Using LDA in Elk 10.4.9, we seek the biaxial strain in the (0001) plane for which the minimum direct gap of SnS2 (CdI2 type) comes to 1.2 eV, allowing a tolerance of 0.1 eV. All structures had previously been relaxed with PBE+D3(BJ), a different method from the one used for the properties. Because the runs could be performed only at 0, +1, +2 and +3 %, the search for the wanted value is restricted to these settings.

The first run, at 0 %, gives 1.5 eV.

With the first run at a limit of the range and its value too high, the search could move in one direction only. It turned next to +2 %, and the result was 0.9 eV.

The straight line through the two latest points crosses the target at about +1.0 %, and the nearest available setting, +1 %, yields 1.2 eV.

This lies within the tolerance, so the search ends here.